## Tuning the maximum zone-centre phonon frequency without LO shift of ScN (rock salt) by biaxial strain in the (001) plane

To find out which biaxial strain in the (001) plane brought the maximum zone-centre phonon frequency without LO shift of ScN (rock salt) to 291.1 cm⁻¹ (within 4.0 cm⁻¹), I did a series of calculations in GPAW 26.7.0 with PBE. The set of settings open to calculation was -2.25, -1.5, -0.75 and 0 %, and nothing else.

My first run was at −0.75 %. It gave 313.1 cm⁻¹.

This was too high. With only one result I could not tell which way to move, so the second run was at −2.25 %, giving 359.8 cm⁻¹.

A linear estimate from the previous two points gave about −0.04 %. I ran the nearest available setting, 0 %, which gave 288.8 cm⁻¹.

The result was within the tolerance, which ended the search after three runs.

For reference, these were all the runs, in the order they were done:

| strain (%) | max. phonon at Γ, no LO shift (cm⁻¹) |
|---|---|
| −0.75 | 313.1 |
| −2.25 | 359.8 |
| 0 | 288.8 |